The aim is a density of 6.839 g/cm³ for Sn (I4_1/amd), with a tolerance of 0.030 g/cm³. The required biaxial strain in the (001) plane is located by a series of TPSS calculations in VASP. The settings considered here are restricted to -3, -1.5, 0, +1.5 and +3 %.

The first run, at 0 %, yields 7.145 g/cm³. It is known that stretching a crystal usually lowers its density. With the current value too high, the calculation was therefore repeated at +3 %, which yielded 6.859 g/cm³. This lies within the tolerance, and the search was concluded after two runs.